This study identifies, by calculation, the biaxial strain in the (11-20) plane required for the density of HfTiPb2O6 (R3m) to equal 9.285 g/cm³ within 0.009 g/cm³. All runs use PBEsol as implemented in VASP 6.6.1. The settings considered here are limited to 0, +0.5, +1 and +1.5 %.

Starting at 0 %, we obtain 9.335 g/cm³.

The result to date is too high. It is established that stretching a crystal usually lowers its density, so the search continues with +0.5 %, for which a value of 9.279 g/cm³ is obtained.

As this matches 9.285 g/cm³ within the tolerance, the procedure is complete after two runs.